## Search for a specified in-plane Young's modulus in sheets that contain titanium

This section identifies which of 12 sheets that contain titanium reaches an in-plane Young's modulus of 101.2 N/m to within 3.0 N/m. Each candidate is calculated in turn with PBEsol in the unnamed plane-wave code.

Earlier calculations give the mean nearest-neighbour distance for every candidate, as listed in the following table.

```
candidate   mean nearest-neighbour distance (Å)
HfTiS4                                     2.44
ZrTiS6                                     2.29
Ti2WTe3Se3                                 2.58
ZrTiP2Cl2                                  2.46
ZrTiSnSe6                                  2.59
Ti3SeS5                                    2.40
Ti4BrN4Cl3                                 2.15
TiW2Te3Se3                                 2.59
HfTiTe4                                    2.78
HfTiTe2SeS                                 2.59
TiGeO3                                     1.92
TiSe2                                      2.53
```

For sheets that contain titanium, earlier results indicate that the in-plane Young's modulus is mostly lower where the mean nearest-neighbour distance is larger. This trend guides the search. As the first candidate, HfTiS4 has an in-plane Young's modulus of 80.4 N/m. Since the result falls short of the target, the next candidate has a smaller mean nearest-neighbour distance. This is ZrTiS6 (2.29 Å), which gives 88.0 N/m. This is below the target, so a crystal with a smaller mean nearest-neighbour distance is next: Ti4BrN4Cl3, with 2.15 Å. It gives 155.9 N/m. No untried candidate has a mean nearest-neighbour distance in the interval from 2.15 Å to 2.29 Å, which is where the results and the search rule locate the wanted crystal. The search therefore stops here. The nearest result was that of ZrTiS6, 88.0 N/m.